# Selecting among crystals that contain boron by elastic constant C44

Which of 14 crystals that contain boron has an elastic constant C44 of 148 GPa, within 7 GPa? To answer this, the elastic constant C44 is calculated for one candidate at a time with PBE in Quantum ESPRESSO 7.5.

Earlier calculations provide the formation energy of every candidate, as listed in the following table.

```json
[
  {"candidate": "B2PN", "structure": "R3m", "formation energy (eV/atom)": -0.26},
  {"candidate": "ScBN2", "structure": "P4/mmm", "formation energy (eV/atom)": 0.09},
  {"candidate": "B3PN2", "structure": "I-4m2", "formation energy (eV/atom)": -0.49},
  {"candidate": "Al3BN4", "structure": "P-43m", "formation energy (eV/atom)": -1.12},
  {"candidate": "InB3N4", "structure": "P-43m", "formation energy (eV/atom)": -0.16},
  {"candidate": "AlB2AsP2", "structure": "P3m1", "formation energy (eV/atom)": -0.18},
  {"candidate": "TiB2", "structure": "P6/mmm", "formation energy (eV/atom)": -1.06},
  {"candidate": "MgB2", "structure": "P6/mmm", "formation energy (eV/atom)": -0.13},
  {"candidate": "InBN2", "structure": "P-4m2", "formation energy (eV/atom)": 0.07},
  {"candidate": "BAs", "structure": "zinc blende", "formation energy (eV/atom)": -0.01},
  {"candidate": "B2PN", "structure": "P-4m2", "formation energy (eV/atom)": -0.29},
  {"candidate": "BP", "structure": "zinc blende", "formation energy (eV/atom)": -0.43},
  {"candidate": "B4P3N", "structure": "P-43m", "formation energy (eV/atom)": -0.28},
  {"candidate": "GaB3P4", "structure": "P-43m", "formation energy (eV/atom)": -0.20}
]
```

Earlier results for crystals that contain boron show that those with a higher formation energy mostly have a lower elastic constant C44. This trend, which holds for crystals that contain boron, guides the choice of candidates.

For B3PN2, the first candidate, the elastic constant C44 comes out at 284 GPa. Since the result exceeds the target, InBN2 is chosen next for its higher formation energy of 0.07 eV/atom. Its value is 112 GPa. A linear estimate based on the last two results puts the required formation energy at about -0.05 eV/atom. The nearest candidate left is BAs, with -0.01 eV/atom, and the calculation gives 144 GPa. The crystal sought has therefore been found, after three runs.